At which biaxial strain in the (001) plane does the Fermi velocity of TiSi (Cmmm) come to 4.259 ×10⁵ m/s, within 0.030 ×10⁵ m/s? This is found out here by a series of calculations with PBE, carried out in VASP. Runs are restricted to a fixed set of settings, namely -1.5, 0, +1.5 and +3 %.

To begin with, a calculation is made at 0 %. It gives 4.167 ×10⁵ m/s. Since the value is too low and the right direction is not yet known, a second run is made at +3 %. This gives 3.757 ×10⁵ m/s. The value has moved away from the target. The setting is therefore changed in the other direction, to -1.5 %, where 4.264 ×10⁵ m/s is obtained. The difference from the target, 4.259 ×10⁵ m/s, is now within the tolerance, so the search can be ended.